The goal is the share of C replaced by Ge at which Sc2C (CdI2 type) has a distance to the site's neighbours of 2.3976 Å, to within 0.0600 Å. Each run uses PBEsol in the unnamed code. Calculations can be done for 0, 5.56, 11.11 and 25 % and for no other setting.

Start at 0 %. This gives 2.2569 Å. The value from the first run is too low. That run used an extreme setting, so every remaining setting lies on one side. We try 11.11 % next and get 2.5430 Å.

The linear estimate from the last two runs is about 5.5 %. We take 5.56 %, the nearest available, and obtain 2.5361 Å. No setting meets the target of 2.3976 Å. The neighbouring settings 0 % and 5.56 % bracket it, but neither result is within the tolerance. The closer one is 5.56 %, with 2.5361 Å. A straight line between the two results reaches 2.3976 Å at about 2.8 %.